This search targets a band gap of 0.447 eV (within 0.010 eV) for ZrTi2SnS8 (single layer) by varying the biaxial strain in its plane. All runs use PBE in FLEUR. The structures used here had been relaxed beforehand with PBEsol, a different method. Only the settings 0, +1, +2 and +4 % could be computed, so the answer has to be chosen from among them.

The initial run at 0 % gives a value of 0.374 eV.

I began at an extreme of the setting range and obtained a value below the target. That left settings on one side only, and I continued with +2 %, which yielded 0.517 eV.

From a linear estimate based on the last two runs, I expect the target near +1.0 %. I run the closest available setting, +1 %, and obtain 0.446 eV.

The result agrees with 0.447 eV within the tolerance, which concluded the search. In total I made three runs.